## Determination of the strain along [111] under uniaxial stress that yields a target minimum direct gap in MgO (rock salt)

This section determines the strain along [111] under uniaxial stress at which the minimum direct gap of MgO (rock salt) equals 5.58 eV to within 0.01 eV, using HLE17 calculations in VASP. All values refer to crystal structures that had been relaxed with r2SCAN in an earlier step. The available runs are restricted to 0, +0.5, +1 and +1.5 %, and no intermediate settings can be computed.

The initial run is made at 0 % and yields 5.64 eV. The search began at an extreme of the available settings. The value obtained there was too high, which leaves only settings on one side. Of these, +0.5 % is taken next and gives 5.59 eV. Since this is within the tolerance, the search terminates here, having required two runs.